## Finding the strain along [001] under uniaxial stress at which Cs2AgAsCl6 (Fm-3m) has the desired volume per atom

The aim is to find the strain along [001] under uniaxial stress at which the volume per atom of Cs2AgAsCl6 (Fm-3m) comes to 29.386 Å³, within 0.020 Å³. Calculations with PBE in VASP 6.6.1 are used for this. The available settings are limited to -1.2, 0, +1.2 and +2.4 %, and no runs can be made at other values.

The first run, at +1.2 %, gives 29.573 Å³.

The value obtained is too high. Physically, stretching a crystal usually gives it more volume. The search accordingly proceeds to 0 %, with a result of 29.460 Å³.

By a linear estimate from the last two runs, the target lies near -0.8 %. The closest available setting, -1.2 %, gives 29.377 Å³.

This value meets the tolerance, and no further runs are needed.